## Effect of strain along [001] under uniaxial stress on the mean nearest-neighbour distance of AlGa5As3P3 (Pmm2)

The aim is to find the strain along [001] under uniaxial stress at which the mean nearest-neighbour distance of AlGa5As3P3 (Pmm2) reaches 2.4368 Å, within 0.0006 Å. This is determined by calculations with PET-OMat-S in UPET. No settings other than -2, -1, 0, +1 and +2 % are accessible to calculation.

The search begins at 0 %, where the result is 2.4299 Å.

At this stage the result was too low. It is known that stretching a crystal usually moves its atoms apart. Accordingly, the search moved to +2 %, where the calculated value was 2.4368 Å.

This satisfies the tolerance. In total the search comprised two runs.